### Finding the strain along [110] under uniaxial stress that gives AlGa2As3 (I-4m2) the wanted volume per atom

We seek the strain along [110] under uniaxial stress at which AlGa2As3 (I-4m2) attains a volume per atom of 23.46 Å³ to within 0.01 Å³, determining it through GFN1-xTB calculations in tblite 0.8.0. Calculations are available only at 0, +1, +2 and +3 %, so the answer has to be drawn from these settings.

The first run, at 0 %, gives 23.22 Å³.
The result so far was too low, and since stretching a crystal usually gives it more volume, the next run used +1 %, which gave 23.28 Å³.
The previous step fell short, though in the correct direction, and a run at +3 % beyond it gives 23.46 Å³.
As this result falls within the tolerance around the target of 23.46 Å³, the search stopped at this point.